**The pressure at which Al2GaSbAs2 (I-4m2) attains a given minimum optical phonon frequency**

At what pressure does the minimum optical phonon frequency of Al2GaSbAs2 (I-4m2) come to 64.58 cm⁻¹, within 0.50 cm⁻¹? This is settled by calculations with PBE in VASP. Runs could be performed at 0, 2, 4 and 6 GPa and at no other settings.

A first calculation at 0 GPa gives 67.12 cm⁻¹. The value from the first run, made at an extreme setting, exceeds the target. With the search thus confined to one side, 2 GPa follows and gives 64.29 cm⁻¹. The result meets the target of 64.58 cm⁻¹ within the tolerance, so the search stops here. Interpolation between the runs puts exactly 64.58 cm⁻¹ at about 1.80 GPa.